Which of these 12 crystals that contain iron has a mean nearest-neighbour distance of 1.9871 Å, within 0.0200 Å? We calculate the mean nearest-neighbour distance one candidate at a time with PBEsol in Quantum ESPRESSO 7.5. We already have the mean atomic mass of each candidate, shown below.

| candidate | mean atomic mass (u) |
|---|---|
| MnFe2Co2 (C2/m) | 56.9 |
| Fe2Ni3Pt3 (Pmm2) | 109.1 |
| FeCoNiPt (P2/m) | 92.1 |
| FeNi2Pt (Pmma) | 92.1 |
| Fe2GeS4 (spinel) | 44.7 |
| MnFeNi5Ru (Pmm2) | 63.2 |
| FeRe2B2 (P4/mbm) | 90.0 |
| Fe8Co3Ni (Pm-3m) | 56.9 |
| Ca2VFeO6 (P4/mmm) | 28.3 |
| FeNi2Pd (R3m) | 69.9 |
| Ba2Ti2Fe2As4O (I4/mmm) | 72.5 |
| Ca3FeCu2O6 (P4/mmm) | 33.3 |

The choice follows a trend seen for crystals that contain iron. Earlier results show that a higher mean atomic mass mostly comes with a larger mean nearest-neighbour distance.

1. Starting with Ba2Ti2Fe2As4O, we get 2.4737 Å.
2. Too high, which points to a lower mean atomic mass. Ca2VFeO6, at 28.3 u, gives 1.9988 Å.

This is the crystal we were after, found after two runs.